## Searching among sulfur-doped crystals for a given maximum gap near the Fermi level

Here the question is which crystal among 11 sulfur-doped crystals reaches a maximum gap near the Fermi level of 2.1 eV, within 0.2 eV. We calculate the maximum gap near the Fermi level candidate by candidate with r2SCAN+D3(BJ) in the unnamed code.

The following table shows the change in volume per atom for each candidate, as obtained in earlier calculations.

| candidate | crystal structure | defect | change in volume (%) |
|---|---|---|---|
| Li7TaO6 | R3 | S-doped, cell of 56 atoms | 3.37 |
| InCuTe2 | I-42d | S-doped, cell of 32 atoms | −2.13 |
| SrTiO3 | I4/mcm | S-doped, cell of 40 atoms | 3.27 |
| LuYO2F2 | R3m | S-doped, cell of 24 atoms | 7.16 |
| InSe | P6_3/mmc | S-doped, cell of 32 atoms | −0.64 |
| Al2AsP | P3m1 | S-doped, cell of 48 atoms | −0.36 |
| Sb2Te2Se | R-3m | S-doped, cell of 35 atoms | −1.11 |
| AlCuSe2 | I-42d | S-doped, cell of 32 atoms | −1.02 |
| As2Te3 | R-3m | S-doped, cell of 35 atoms | 1.34 |
| K3I2Cl | P-3m1 | S-doped, cell of 24 atoms | −2.10 |
| SrBi2O6 | P-31m | S-doped, cell of 27 atoms | 3.18 |

Among sulfur-doped crystals, earlier results show that the maximum gap near the Fermi level is mostly larger when the change in volume per atom is larger, which gives us a sensible order in which to test the candidates.

Our first choice is S-doped As2Te3. Its maximum gap near the Fermi level is 0.5 eV.

Since we are below the target, the next candidate should have a larger change in volume per atom. We choose S-doped Li7TaO6, whose change in volume per atom is 3.37 %, and get 4.2 eV.

A straight line through the last two results puts the target at a change in volume per atom of about 2.22 %. Nearest remaining: S-doped SrBi2O6 (3.18 %), which gives 1.1 eV.

Because the value is below the target, we look for a larger change in volume per atom and take S-doped SrTiO3 (3.27 %). Its result is 2.0 eV.

That makes this crystal the one sought, and no further candidates need to be checked.